The pressure at which the lattice parameter c of PtSn3Se2S6 (Cm) attains 6.3248 Å, within 0.0030 Å, was located by means of PET-MAD-S 1.6+D3(BJ) calculations in UPET. Runs are available at 0, 1, 2 and 3 GPa and at no other settings.

At 0 GPa, the initial run gave a value of 6.3661 Å. It is known that pressure usually shortens the lattice parameters. With the current value too high, the search moved to 2 GPa, where the result was 6.3257 Å. The result is within the tolerance, and no further runs were needed. In total the search took two runs.